**Picking from crystals that contain nitrogen a crystal with the right band gap**

The question was which of 10 crystals that contain nitrogen has a band gap of 1.251 eV, to within 0.100 eV. I calculated the band gap for one candidate at a time with PBE in GPAW. I should mention that the crystal structures were relaxed beforehand with PBEsol, not with the method used here. For guidance, the table below gives the known mean atomic mass of each candidate.

```
candidate,mean atomic mass (u)
Sc2AlGaN4 (Cm),30
Ti2PbCN2 (P3m1),57
TaN (wurtzite),97
ScAl2GaN4 (P-42m),28
TaNb2CN2 (P-6m2),68
ScGaN2 (C2/m),36
HfTi2CN2 (I4/mmm),52
Sc2InN3 (P-3m1),41
AlGa3B2N6 (Cm),28
AlNO4 (P2_1),17
```

Past results for crystals that contain nitrogen show the mean atomic mass and band gap moving in opposite directions for the most part, with a higher mean atomic mass generally meaning a smaller band gap. That shaped the order of the search.

1. The first candidate was AlGa3B2N6, with a band gap of 2.946 eV.
2. Being above the target, this pointed towards a higher mean atomic mass, so I took HfTi2CN2 next, with a mean atomic mass of 52 u, and got 0.000 eV.
3. A linear estimate based on the last two runs points to a mean atomic mass of about 42 u, so I took Sc2InN3, whose mean atomic mass of 41 u is the nearest remaining. It gave 1.048 eV.
4. Drawing a straight line through the two latest results gives about 39 u for the mean atomic mass. ScGaN2, at 36 u, is the nearest of the remaining crystals, and its result was 1.191 eV.

So this is the crystal in question, and the search ended after four runs.